Goal: among 9 crystals of space group P-3m1 that contain oxygen, find one with a density of 7.13 g/cm³, within 0.10 g/cm³. Density is calculated one candidate at a time with SevenNet-0 in SevenNet. The table lists the known mean atomic mass of each candidate.

```
candidate   mean atomic mass (u)
SnSiO4                        35
Nd2SO2                        71
AlAu2PbO4                     87
Ce2YO3                        70
Ba3ZrTi2O9                    50
Na2CoNiO4                     28
Y2O3                          45
LaLu2YO6                      67
Ba3RuSn2O9                    60
```

Guide for the selection: in earlier results for crystals of space group P-3m1 that contain oxygen, mean atomic masses and densities mostly rise together.

First candidate: Ce2YO3. Density: 7.68 g/cm³. Result too high. Next candidate LaLu2YO6, mean atomic mass 67 u, lower than before. Result 7.19 g/cm³. This crystal is the one the search was looking for.